### Finding the biaxial strain in the (0001) plane that gives CaCd2P2 (P-3m1) a chosen density

Using PBEsol in VASP, we look for the biaxial strain in the (0001) plane at which CaCd2P2 (P-3m1) has a density of 4.92 g/cm³, give or take 0.01 g/cm³. The workflow can run calculations only at -1.2, 0, +1.2 and +2.4 %.

The first run, at 0 %, gives 5.00 g/cm³. The next run uses +1.2 %. It was chosen because the value so far is too high and because stretching a crystal usually lowers its density. The result is 4.92 g/cm³. With that, the target is reached within the tolerance and the workflow stops.